Finding a given lattice parameter a within crystals of space group P4/mmm that contain chlorine

Which of 10 crystals of space group P4/mmm that contain chlorine has a lattice parameter a of 4.75 Å, within 0.06 Å? The lattice parameter a is calculated with PBE+D3(BJ) in VASP, one candidate at a time. The table lists the known mean atomic mass of each candidate.

| candidate | mean atomic mass (u) |
|---|---|
| CsPbI2Cl | 125.87 |
| Cs2CaH2Cl2 | 54.12 |
| RbKCl2 | 48.87 |
| Na2CaH2Cl2 | 22.71 |
| CuCl2 | 44.82 |
| Rb2CaH2Cl2 | 40.56 |
| Cs2BrCl | 95.29 |
| CsPbBr2Cl | 107.07 |
| K2CaH2Cl2 | 27.31 |
| CsPbICl2 | 107.58 |

In earlier results for crystals of space group P4/mmm that contain chlorine, those with a higher mean atomic mass mostly have a larger lattice parameter a. The choice of candidate follows this trend.

The first run, on CuCl2, yields 4.49 Å. A higher mean atomic mass should raise the result, so Cs2CaH2Cl2 (54.12 u) follows and gives 4.75 Å. The search ends here. This crystal meets the target of 4.75 Å.